We looked for the thickness of a film with (11-20) faces at which the electron affinity of InN (wurtzite) comes to 4.389 eV, give or take 0.030 eV. All runs were done with PBE in VASP. We only have calculations at 3.6, 5.4, 7.2 and 9 Å, so those are the settings to choose from.

We start at 7.2 Å, which gives 4.832 eV.

The target is lower than that, but one point isn't enough to know which way to go. A run at 3.6 Å gives 4.388 eV.

This is close enough to the target of 4.389 eV, and the search ends after two runs.